The search looks among 16 point defects in crystals that contain titanium for one with a defect formation energy of 2.13 eV ± 0.30 eV. Candidates are calculated one by one with PBE in Quantum ESPRESSO 7.5.

Values of outward shift of the neighbours from earlier calculations are available for all candidates and are shown in the following table.

| candidate | crystal structure | defect | mean outward shift of neighbours (Å) |
|---|---|---|---|
| Ti2CN | R-3m | C-on-N antisite, cell of 28 atoms | -0.01 |
| ZrHf2TiO8 | P-42m | Ti-on-Hf antisite, cell of 24 atoms | -0.01 |
| TiSiO4 | P-6m2 | O vacancy (next to 2 Si), cell of 35 atoms | -0.36 |
| TiPtGe | half-Heusler | Ti vacancy, cell of 23 atoms | 0.01 |
| TiNbAlC | P-3m1 | C-on-Al antisite, cell of 32 atoms | -0.01 |
| Ti3NbSi4 | Pmmm | Ti vacancy (site 3 of 3), cell of 31 atoms | -0.09 |
| Ti4Si3Ge | Cmmm | Ti vacancy (site 2 of 5), cell of 31 atoms | -0.04 |
| TiTa3C4 | Pm-3m | Ti-on-Ta antisite, cell of 32 atoms | -0.01 |
| TiNbCN | R3m | C-on-N antisite, cell of 28 atoms | -0.03 |
| ZrTi2Pb3O9 | Cmm2 | O vacancy (next to 2 Ti), cell of 29 atoms | 0.13 |
| TiC | rock salt | Ti vacancy, cell of 31 atoms | 0.06 |
| HfTiSi2O8 | I-4m2 | Si vacancy (site 1 of 2), cell of 35 atoms | 0.22 |
| Ti2P | P-62m | Ti vacancy (11-fold site), cell of 26 atoms | -0.03 |
| SrTiO3 | cubic perovskite | O vacancy, cell of 39 atoms | 0.07 |
| TiTaGaO6 | P4_2nm | Ga-on-Ti antisite, cell of 36 atoms | 0.03 |
| TiPtSi | I-4m2 | Si vacancy, −0.8% biaxial strain in the (001) plane, cell of 23 atoms | 0.06 |

For point defects in crystals that contain titanium, earlier results indicate that the defect formation energy is mostly higher where the outward shift of the neighbours is larger. The choice of candidates follows this trend.

The first candidate is the Si vacancy in HfTiSi2O8, with a defect formation energy of 13.50 eV. Too high. Next is the Ti vacancy in Ti3NbSi4, whose outward shift of the neighbours is smaller at -0.09 Å. Result: 1.92 eV. This is the crystal the search was looking for.